# Tuning the lattice parameter b of ZnInAsTe (R3m) by share of As replaced by P

At which share of As replaced by P does the lattice parameter b of ZnInAsTe (R3m) reach 4.33 Å, within 0.01 Å? Calculations with MACE-MPA-0+D3(BJ) in MACE 0.3.16 answer this. The data set covers 0, 33.3, 66.7 and 100 % and no other settings.

The first run, at 33.3 %, gives 4.31 Å. Too low. A single run gives no direction, so we try 66.7 %. The result is 4.28 Å. A linear estimate from the last two runs gives about 11 %. We run at the nearest setting, 0 %, and get 4.33 Å. This is close enough to 4.33 Å. The search is complete.